## Setting the volume per atom of NbCoSn (half-Heusler) by adjusting the biaxial strain in the (001) plane

Here I determine the biaxial strain in the (001) plane at which NbCoSn (half-Heusler) reaches a volume per atom of 17.60 Å³, within 0.04 Å³, by calculation with PBE in Quantum ESPRESSO 7.5. Only the following settings can be computed: -1.5, -0.75, 0, +0.75 and +1.5 %.

Starting at 0 %, I get 17.68 Å³. −1.5 % is the next setting I try, because the value is too high and stretching a crystal usually gives it more volume. It yields 17.32 Å³. The target lies between the results at −1.5 % and 0 %, so I try −0.75 %, which lies between them. It gives 17.50 Å³. The results for −0.75 % and 0 % lie on either side of the target of 17.60 Å³, and there is no setting between them. Neither is within the tolerance. The closer one is 0 %, with 17.68 Å³. By linear interpolation the target corresponds to about −0.33 %.